### Matching a formation energy specification within crystals that contain sulfur

This memo reports a search among 11 crystals that contain sulfur for one with a formation energy of -1.05 eV/atom, to within 0.03 eV/atom. Candidates are calculated one after another with BEEF-vdW using VASP 6.6.1. Listed below is the mean atomic mass of each candidate, known in advance.

| candidate | mean atomic mass (u) |
|---|---|
| ZnAg2SnSe3S (Cm) | 84 |
| HfSiS4 (I4_1/amd) | 56 |
| AgGaS2 (I-42d) | 60 |
| BeS (P4_2/mnm) | 21 |
| ZnS (P4_2/mnm) | 49 |
| Zn6SeS5 (C2/m) | 53 |
| CdAu2GeS4 (Amm2) | 88 |
| CuInS2 (P-4m2) | 61 |
| ZnCu2SnSe2S2 (Fmm2) | 67 |
| ZnCu2PbSe2S2 (Fmm2) | 78 |
| GaAuS2 (I-42d) | 83 |

For crystals that contain sulfur, earlier results link a higher mean atomic mass to a higher formation energy in most cases. The choice of candidates follows that trend.

Run 1: CuInS2, with -0.54 eV/atom.

With the result too high, the search moves to BeS, whose mean atomic mass is 21 u, a lower value. It yields -1.06 eV/atom.

That matches the target of -1.05 eV/atom, and the search ends after two runs.